## Search for a target ionisation energy among films with (11-20) faces

The question is which of 9 films with (11-20) faces has an ionisation energy of 6.086 eV, within 0.060 eV. The ionisation energy is calculated for one candidate at a time with PBEsol in VASP.

For each candidate, the band gap has already been calculated. The values are as follows.

```
candidate,crystal structure,film,band gap (eV)
AlGa3AsP3(11-20),R3m,3.9 Å,1.78
LiNbO2(11-20),P6_3/mmc,7.2 Å,0.35
Zn3SeS2(11-20),R3m,7.7 Å,2.42
KBiS2(11-20),–,"10 Å, K at the surface",1.19
MgBeO2(11-20),P3m1,13.5 Å,3.48
MgSnCS(11-20),R3m,3.8 Å,0.87
GaAgTeSe(11-20),P3m1,7.7 Å,1.04
Mg2Zn3S5(11-20),R3m,5.8 Å,2.81
MgCd3Se3S(11-20),R3m,10.6 Å,1.57
```

Among films with (11-20) faces, earlier results indicate that a larger band gap mostly goes with a higher ionisation energy. The search uses this as a guide.

The first crystal taken up is AlGa3AsP3(11-20), and its ionisation energy is found to be 5.599 eV.

As the value is too low, a candidate with a larger band gap is selected, namely Zn3SeS2(11-20), with 2.42 eV. Its result is 5.998 eV.

A linear estimate through the last two points indicates a band gap of about 2.56 eV for the target. The remaining candidate nearest to this is Mg2Zn3S5(11-20), at 2.81 eV, which gives 6.095 eV.

This satisfies the tolerance, so the crystal is the one sought. The search required three runs in total.